Among 15 crystals of two elements, a crystal with a minimum direct gap of 4.425 eV (tolerance 0.200 eV) is sought. Each candidate is calculated separately with vdW-DF3-opt1 in Quantum ESPRESSO. The candidates and their mean nearest-neighbour distance, as obtained in earlier calculations:

```json
[
  {"candidate": "AlAs", "structure": "wurtzite", "mean nearest-neighbour distance (Å)": 2.4612},
  {"candidate": "GaN", "structure": "P4_2/mnm", "mean nearest-neighbour distance (Å)": 1.9213},
  {"candidate": "AlAs", "structure": "zinc blende", "mean nearest-neighbour distance (Å)": 2.4637},
  {"candidate": "CaC2", "structure": "C2/m", "mean nearest-neighbour distance (Å)": 1.6859},
  {"candidate": "BN", "structure": "Fmm2", "mean nearest-neighbour distance (Å)": 1.4489},
  {"candidate": "Sb2S3", "structure": "P-3m1", "mean nearest-neighbour distance (Å)": 2.7131},
  {"candidate": "GaSe", "structure": "R3m", "mean nearest-neighbour distance (Å)": 2.4507},
  {"candidate": "ZnS", "structure": "zinc blende", "mean nearest-neighbour distance (Å)": 2.3229},
  {"candidate": "Ga2O3", "structure": "C2/m", "mean nearest-neighbour distance (Å)": 1.8722},
  {"candidate": "Sb2Te3", "structure": "P-3m1", "mean nearest-neighbour distance (Å)": 3.0391},
  {"candidate": "SiO2", "structure": "Pa-3", "mean nearest-neighbour distance (Å)": 1.8259},
  {"candidate": "GeO2", "structure": "Pbca", "mean nearest-neighbour distance (Å)": 1.8813},
  {"candidate": "MgTe", "structure": "NiAs type", "mean nearest-neighbour distance (Å)": 2.9596},
  {"candidate": "ZnTe", "structure": "wurtzite", "mean nearest-neighbour distance (Å)": 2.6342},
  {"candidate": "HfS2", "structure": "CdI2 type", "mean nearest-neighbour distance (Å)": 2.5385}
]
```

Among crystals of two elements, a larger mean nearest-neighbour distance has mostly gone with a smaller minimum direct gap in earlier results. The next candidate is chosen on this basis. Candidate 1: GaN. Calculated minimum direct gap: 1.792 eV. Since the value falls short of the target, the search moves to a smaller mean nearest-neighbour distance. BN, at 1.4489 Å, gives 4.518 eV. The value lies within the tolerance around the target of 4.425 eV, so this crystal is the one sought.